Among 13 sheets that contain tellurium, the search looks for an ionisation energy of 5.10 eV, within 0.03 eV. Each candidate receives its own calculation with PBEsol in VASP. Before these calculations, a relaxation with PBE fixed the crystal structures. Each candidate already has a calculated band gap from earlier work, listed here:

```
candidate      band gap (eV)
Hf3TeSe2S3              0.50
Ga6Te2SeS3              1.62
Ga6Te2Se3S              1.55
BiSbTeSe2               0.79
Ga3TeSeS                1.61
InTe                    1.15
BiSb3Te2Se2S2           0.89
In2TeS                  1.50
GeSnBi4Te8              0.62
WMoTe4                  1.07
BiSb3Te6                0.54
Sb2TeSe2                0.70
Sb2Te2S                 0.67
```

For sheets that contain tellurium, earlier results link a larger band gap to a higher ionisation energy in most cases. The choice of the next candidate follows this trend.

The search starts with BiSb3Te6, whose ionisation energy comes out at 4.55 eV.

The value is too low, so InTe, with a larger band gap of 1.15 eV, comes next and gives 5.09 eV.

This crystal is the one the search looks for, so the search stops here.